Which of 8 crystals of two elements has a magnetocrystalline anisotropy per volume of 2.744 MJ/m³, within 0.100 MJ/m³? We calculate the magnetocrystalline anisotropy per volume for one candidate at a time, with LDA in GPAW.

The table below shows the orbital moment of the most magnetic element for each candidate, taken from earlier calculations.

```
candidate	orbital moment of the most magnetic element (μB)
MnCo (CsCl type)	0.03
MnNi3 (Cu3Au type)	0.04
MnFe (CsCl type)	0.04
FeCu (P4/mmm)	0.07
FeNi (P4/mmm)	0.07
FePt (P4/mmm)	0.08
CoNi (P4/mmm)	0.09
CrRh3 (Cu3Au type)	-0.01
```

We draw on earlier results for crystals of two elements. In these, a higher orbital moment of the most magnetic element mostly means a higher magnetocrystalline anisotropy per volume. That steers the choice.

The first candidate is MnNi3. Its magnetocrystalline anisotropy per volume comes out as 0.000 MJ/m³. Below the target. Next comes FeCu, with a higher orbital moment of the most magnetic element of 0.07 μB. It gives 2.736 MJ/m³. This is within the tolerance of the target, and the search stops after two runs.